Picking a crystal by minimum direct gap among crystals that contain aluminium

Using SIESTA with AM05, candidates from 9 crystals that contain aluminium are calculated one by one until the minimum direct gap matches 1.72 eV within 0.10 eV. For each candidate, the mean nearest-neighbour distance was obtained in earlier calculations. The values are collected here.

```
candidate,mean nearest-neighbour distance (Å)
Mg4Al6SO12 (I-43m),1.85
Mg2TaAlO6 (Fm-3m),2.03
Al2O3 (C2/m),1.80
Al5AgS8 (F-43m),2.35
AlBO3 (R-3c),1.50
Sc2AlInN4 (Cm),2.16
AlGa4As2P3 (R3m),2.39
AlSb (wurtzite),2.68
YAlN2 (P4/mmm),2.28
```

The choice is guided by earlier results for crystals that contain aluminium, where a smaller minimum direct gap is mostly found together with a larger mean nearest-neighbour distance. As a first candidate, AlBO3 gives 5.83 eV. Too high. A larger mean nearest-neighbour distance is needed, so YAlN2 (2.28 Å) is next, giving 0.42 eV. A straight line through the last two results puts the target at a mean nearest-neighbour distance of about 2.09 Å. Among the candidates left, Mg2TaAlO6 comes nearest (2.03 Å), and it gives 1.69 eV. This crystal matches the target of 1.72 eV within the tolerance, so it is the one we were looking for.